This report tracks a search for the strain along [100] under uniaxial stress that brings the transverse strain of Al2SbP (P-4m2) to 0.246 % within 0.060 %, using PET-OMat-S in UPET 0.3.1. Runs are possible only at -2.4, -1.2, +1.2 and +2.4 %.

The first result, at +2.4 %, is -0.640 %. It is known that a crystal that is stretched in one direction usually shrinks across it. With the value too low, the next setting is +1.2 %, and it gives -0.331 %. A linear estimate from the last two runs puts the target near -1.0 %. We run at -1.2 %, the closest available setting, and get 0.266 %. This is within tolerance of the target, so the search ends.